The strain along [010] under uniaxial stress is sought at which Ti2Sn3S10 (C2/m) has a volume per atom of 21.832 Å³, to within 0.010 Å³. The volume per atom is calculated with rev-vdW-DF2 using CP2K. Calculations are available only at the following settings: 0, +0.75, +1.5 and +2.25 %.

The search starts at +2.25 %, with a result of 22.031 Å³.

It is known that stretching a crystal usually gives it more volume. As the value was too high, the search moved to +0.75 %, and the result was 21.901 Å³.

The linear estimate from the last two runs is about -0.05 %. The run is made at 0 %, the nearest available setting, and gives 21.829 Å³.

The run at 0 % gives 21.829 Å³, which meets the target of 21.832 Å³. The search took three runs.